The question is which of 9 crystals of space group P4/mmm reaches an effective hole mass of 1.312 mₑ, with a tolerance of 0.050 mₑ. AM05 calculations in SIESTA test one candidate at a time.

Earlier calculations supply the band gap for all candidates, which are listed here.

| candidate | band gap (eV) |
|---|---|
| BaSr2Zr3O9 | 3.13 |
| SnPb3Te4 | 0.37 |
| CsMg4As2P | 1.40 |
| BaSrH4 | 0.69 |
| Ba2ScTaO6 | 0.98 |
| BaSr2Hf3O9 | 3.56 |
| RbMg4As2P | 1.31 |
| MgZnO2 | 1.64 |
| SrLi2TaNbO7 | 1.47 |

Among crystals of space group P4/mmm, a larger band gap mostly goes with a larger effective hole mass, according to earlier results. The choice of candidate follows this. The first candidate is RbMg4As2P, and its effective hole mass comes out as 0.719 mₑ. Since the value is too low, BaSr2Zr3O9 follows, with its larger band gap of 3.13 eV. The result is 1.280 mₑ. BaSr2Zr3O9 meets the target with 1.280 mₑ, after two runs.